We searched 13 films that contain cadmium for an electron affinity of 4.793 eV (tolerance 0.060 eV), calculating one candidate after another with PBEsol in SIESTA. Previous calculations provide the band gap for every candidate, listed below.

```
candidate         crystal structure   film  band gap (eV)
CdGeN2(11-20)                  P3m1  6.6 Å          0.261
CdPdO2(110)                    Pmna  3.5 Å          0.626
MgCdTe2(11-20)                  R3m  7.0 Å          2.000
Mg2ZnCdO4(110)                 P4mm  8.8 Å          1.302
MgCdS2(11-20)                  P3m1  6.2 Å          2.721
MgCd2S3(11-20)                 P3m1  4.1 Å          2.778
CdHgS2(11-20)                   R3m  8.3 Å          1.366
CdF2(110)                  fluorite  5.8 Å          2.702
Cd2TeSe(100)                 P4/nmm  4.2 Å          0.688
ZnCdSeS(11-20)                 P3m1  8.1 Å          2.225
MgCd2O3(10-10)                P-3m1  5.6 Å          0.721
CaZnCdSb2(11-20)               P3m1  4.5 Å          1.500
CdSb(001)                      Pbca  8.7 Å          0.633
```

For films that contain cadmium, earlier results show that a larger band gap mostly goes with a smaller electron affinity. The choice of candidate follows this. For CdSb(001), the first candidate, the electron affinity is 3.825 eV. Since the value falls short, we chose CdGeN2(11-20), with a smaller band gap of 0.261 eV, and obtained 4.834 eV. This meets the target of 4.793 eV, so it is the crystal in question.